The aim of this series of runs is to find the biaxial strain in the (111) plane at which the density of ZnO (zinc blende) reaches 5.23 g/cm³, within 0.01 g/cm³. Each run is a PBE+D3 calculation in CP2K. Runs can be carried out at 0, +1.5, +3 and +4.5 % and at no other settings.

The search begins at 0 %, where the result is 5.51 g/cm³.

The value so far was too high, and since stretching a crystal usually lowers its density, the search moved to +3 %, which gave 5.33 g/cm³.

A linear estimate from the last two runs places the target near +4.7 %, so the next run is made at the nearest available setting, +4.5 %. It yields 5.24 g/cm³.

With this the search was complete, since the result is within the tolerance.